Using PBEsol+DMFT in w2dynamics 1.1.5 on the bands of Quantum ESPRESSO 7.5, the maximum instantaneous d-shell moment of CuO (P4_2/mmc) is calculated at several values of the share of Cu replaced by Ni until it comes to 1.848 μB, within 0.004 μB. Structural relaxation was done first, with r2SCAN, and the calculations here were run on the resulting structures. DMFT describes the paramagnet at 600 K. Possible runs are restricted to the settings 0, 25, 50 and 100 %.

Starting at 0 %, the value comes out as 0.936 μB. Next run: 25 %, which gives 1.846 μB. It was chosen because the first run used a setting at one end of the range and gave too low a value, so all remaining candidates lie on one side. With this, the target 1.848 μB is met within the tolerance. The search is complete.